The question is which biaxial strain in the (110) plane brings the density of TaNb2Ru2W (P4mm) to 12.97 g/cm³, within 0.01 g/cm³. Calculations with PBEsol in VASP 6.6.1 answer it. Runs are possible only at -0.75, 0, +0.75 and +1.5 %.

At 0 %, the first result is 13.16 g/cm³. The value so far is too high. It is known that stretching a crystal usually lowers its density. This points to +0.75 %. The run there gave 13.06 g/cm³. Fitting a straight line to the last two points puts the target at about +1.43 %. The run at +1.5 %, the nearest option, gives 12.98 g/cm³. This matches the target within the tolerance. The search ends here.